The task is to determine the biaxial strain in the (010) plane that brings the strain normal to the plane of Ta3WS8 (Imm2) to -1.1 % ± 0.1 %, by calculations with LDA in SIESTA. Results can be obtained at -2.4, -1.2, +1.2 and +2.4 %, but not at intermediate settings.

At +1.2 %, the starting point, the result is -0.6 %.

It is established that a crystal that is stretched in a plane usually gets thinner across it. With the value so far too high, the search continues at +2.4 %. The result is -1.2 %. With the target at -1.1 %, the result falls within the tolerance. The search therefore stops.